The goal is an effective electron mass of 0.251 mₑ, to within 0.020 mₑ, among 10 crystals that contain tin. Candidates are calculated one after another with mBJ in VASP 6.6.1. All crystal structures had been relaxed with PBE before these calculations.

Table: band gap of each candidate, from earlier calculations.

```
candidate              band gap (eV)
CdSnO3 (Cm)                     2.12
TaInSn2O6 (P4/mmm)              2.54
Hf4SiGeSn2O16 (P-4m2)           4.82
GeSn3O8 (Pmmm)                  2.04
MgSnN2 (P3m1)                   0.60
SiGeSn2O8 (Cmm2)                2.88
MgTa2SnO8 (Amm2)                3.47
Ca4SnPbO8 (P2/m)                3.06
SrTiSnPbO6 (P4_2/mmc)           3.34
HfSi3GeSnN8 (Pm)                3.00
```

Earlier results for crystals that contain tin show that those with a larger band gap mostly have a larger effective electron mass. This guides the choice of candidates.

We start with Hf4SiGeSn2O16 and obtain 0.600 mₑ. The result is above the target. We move to a smaller band gap and take SrTiSnPbO6 (3.34 eV), which gives 0.400 mₑ. The linear estimate is a band gap of about 2.24 eV. Of the remaining candidates, CdSnO3 comes closest with 2.12 eV, and it gives 0.270 mₑ. This crystal matches the target value 0.251 mₑ, so the search stops after three runs.